We look for a crystal with a mean nearest-neighbour distance of 2.064 Å, allowing 0.020 Å, among 8 crystals that contain tin. One candidate at a time is calculated with SevenNet-l3i5 in SevenNet. The mean atomic mass of each candidate is already known and is listed in the table below.

```
candidate,mean atomic mass (u)
Ti2Sn (P6_3/mmc),71
In3Ni2Au2Sn3 (P3m1),121
Ru4GeSn3 (R3),104
MgAg2SnS4 (Ama2),61
Zn2CdSnO4 (P1),53
Mn3Co3Sn2 (P4mm),72
SnO2 (P4_2/nmc),50
SrTi2SnO6 (P4mm),40
```

Earlier data on crystals that contain tin show a tendency that helps here. Those with a higher mean atomic mass mostly also have a larger mean nearest-neighbour distance, and the next candidate is chosen accordingly.

The search starts with Mn3Co3Sn2, which gives 2.545 Å.

Since the result lies above the target, we turn to a crystal with a lower mean atomic mass. This is SrTi2SnO6, at 40 u, and it gives 1.992 Å.

A linear estimate from the last two results places the target near a mean atomic mass of 44 u. The closest remaining candidate is SnO2, at 50 u. It gives 2.053 Å.

This is close enough to 2.064 Å, so this crystal is the answer to the search.